### Adjusting number of layers to reach a target band gap in WTe2 (P6_3/mmc)

For WTe2 (P6_3/mmc), the number of layers is sought at which the band gap equals 1.31 eV to within 0.02 eV. The calculations employ HSE06@PBE and were run in GPAW. The structures used here were relaxed beforehand with rev-vdW-DF2. The runs are restricted to 1, 2, 3 and 4 layers, and no other settings are available.

The initial run was made at 4 layers and produced 1.27 eV.

The starting setting was the most extreme one available. Its value fell short of the target. Settings on the far side do not exist, so the search moved the other way. With 3 layers, the value is 1.32 eV.

This lies within the tolerance of the target, and the search is concluded after two runs.